**Search among crystals of space group I-4m2 that contain phosphorus for a given formation energy**

Among 11 crystals of space group I-4m2 that contain phosphorus, one with a formation energy of −0.2961 eV/atom within 0.0100 eV/atom is sought. PBEsol calculations in ABINIT, one candidate at a time. Each candidate's volume per atom is already known from earlier calculations:

| candidate | volume per atom (Å³) |
|---|---|
| GaSb2AsP2 | 25.53 |
| Al2InAsP2 | 22.78 |
| CaGaCuP2 | 17.61 |
| AlIn2P3 | 23.63 |
| Al3As2P | 22.00 |
| GaIn2AsP2 | 24.43 |
| GaIn2As2P | 25.38 |
| AlGa2P2N | 16.96 |
| B3PN2 | 7.60 |
| GaIn2P3 | 23.57 |
| In3As2P | 27.28 |

Previous results for crystals of space group I-4m2 that contain phosphorus mostly pair a larger volume per atom with a higher formation energy, and candidates are chosen accordingly.

1. Candidate 1 is CaGaCuP2, with a formation energy of −0.5231 eV/atom.
2. Since the result falls short, the next pick has a larger volume per atom: AlIn2P3 at 23.63 Å³, yielding −0.3169 eV/atom.
3. A straight line through the last two results gives a volume per atom of about 24.24 Å³. The nearest candidate left, GaIn2AsP2 with 24.43 Å³, gives −0.2329 eV/atom.

After three runs, the search stops without a result. Its rule and the values found so far call for a volume per atom between 23.63 Å³ and 24.43 Å³, and no candidate left to try lies in that range. The closest value, −0.3169 eV/atom, belongs to AlIn2P3.